**Picking a crystal by elastic constant C12 among crystals of space group R-3m that contain platinum**

We search 13 crystals of space group R-3m that contain platinum for an elastic constant C12 of 119.7 GPa, within 6.0 GPa, using MACE-MPA-0 calculations in MACE 0.3.16, one candidate after another. For each candidate, the formation energy was obtained in earlier calculations. The values are collected here.

| candidate | formation energy (eV/atom) |
|---|---|
| Fe5Pd3Pt2 | -0.01 |
| NaPt2S3 | -0.62 |
| In4AuPt | -0.38 |
| Ta2Al3Pt | -0.57 |
| Zn2PdPtO4 | -0.90 |
| PdPt3 | -0.02 |
| Zr2FePt3 | -0.74 |
| Cu5Pt | 0.33 |
| Co3PtSiS2 | -0.12 |
| Li4AlAgPt2 | -0.46 |
| Pt3Ru2 | -0.02 |
| NiAgPt2 | -0.03 |
| Fe3Ni4Pt | -0.05 |

In earlier results for crystals of space group R-3m that contain platinum, crystals with a higher formation energy mostly show a higher elastic constant C12. That is the rule used here to select candidates. The first candidate is Zn2PdPtO4, with an elastic constant C12 of 81.3 GPa. The result is too low, so the search moves to a higher formation energy. For Ta2Al3Pt, with -0.57 eV/atom, the value is 152.2 GPa. Next, a linear estimate from the last two results gives a formation energy of about -0.72 eV/atom, so Zr2FePt3 (-0.74 eV/atom) is calculated. It gives 141.0 GPa. No untried candidate has a formation energy between -0.90 eV/atom and -0.74 eV/atom, which is where the results so far and the search rule place the wanted crystal. With that, the search is over after three runs. The nearest value came from Zr2FePt3: 141.0 GPa.